Calculations with LDA in GPAW 26.7.0 were run one candidate at a time to find which of 9 crystals of space group I-42d gives a minimum direct gap of 1.2 eV within 0.1 eV. Before these calculations, all structures were relaxed with r2SCAN. The table below gives the known mean atomic mass for every candidate.

```
candidate	mean atomic mass (u)
BaGeH2O4	34
LiInS2	46
SiSe2	62
LiInSe2	70
GaCuS2	49
LiAlSe2	48
CdSnP2	73
AlCuSe2	62
AgGaS2	60
```

For crystals of space group I-42d, earlier results indicated that the minimum direct gap was mostly smaller where the mean atomic mass was higher. The search made use of this. A first calculation for SiSe2 returned 2.5 eV. Since the value exceeded the target, CdSnP2 was chosen for its higher mean atomic mass of 73 u. The result was 0.2 eV. By linear estimate, the target corresponded to a mean atomic mass of about 68 u. LiInSe2 was the closest remaining match at 70 u and gave 1.5 eV. The search ended without a match. Based on the results so far and the rule that guided the search, the wanted crystal was expected to have a mean atomic mass between 70 u and 73 u, but none of the untried candidates fell in that range. The closest result was that of LiInSe2, at 1.5 eV.